Calculations with MACE-MPA-0 in MACE determine which strain along [0001] under uniaxial stress brings the density of ZrTaC2 (R-3m) to 10.185 g/cm³, within 0.010 g/cm³. The available settings are restricted to -2, -1, 0, +1 and +2 %.

At 0 %, the first calculation yields 10.235 g/cm³. So far the result is too high. It is known that stretching a crystal usually lowers its density. The next setting is therefore +2 %, and it yields 10.135 g/cm³. Fitting a straight line to the last two results puts the target near +1.0 %. The run is made at +1 %, the nearest available setting, and gives 10.185 g/cm³. This meets the target of 10.185 g/cm³ within the tolerance, and the search is complete after three runs.